### Target effective hole mass among crystals of space group Cm that contain nitrogen

Task: find which of 11 crystals of space group Cm that contain nitrogen has an effective hole mass of 0.64 mₑ within 0.01 mₑ, calculating the effective hole mass with PBEsol in ABINIT for one candidate at a time.

Minimum direct gap for each candidate, from earlier calculations:

| candidate | minimum direct gap (eV) |
|---|---|
| Sc3Al2GaN6 | 2.63 |
| AlGa4InN6 | 1.57 |
| Y4Sc2GaInN8 | 0.85 |
| Al2GaIn3N6 | 0.79 |
| Sc5AlN6 | 1.51 |
| Ga5InN6 | 1.18 |
| Al5Ga3N8 | 3.18 |
| AlGa3B2N6 | 2.79 |
| AlGa3In2N6 | 1.05 |
| Al2GaP2N | 0.38 |
| AlGaB2N4 | 3.93 |

Among crystals of space group Cm that contain nitrogen, a larger minimum direct gap has mostly gone with a larger effective hole mass in earlier results, and the choice follows this.

The first candidate is AlGa3In2N6, with an effective hole mass of 0.35 mₑ.

Too low. Next is AlGaB2N4, whose minimum direct gap is larger (3.93 eV). Result: 0.69 mₑ.

The last two results, joined by a straight line, point to a minimum direct gap near 3.51 eV. Al5Ga3N8, at 3.18 eV, comes nearest and gives 0.64 mₑ.

Al5Ga3N8 gives 0.64 mₑ and meets the target. Total: three runs.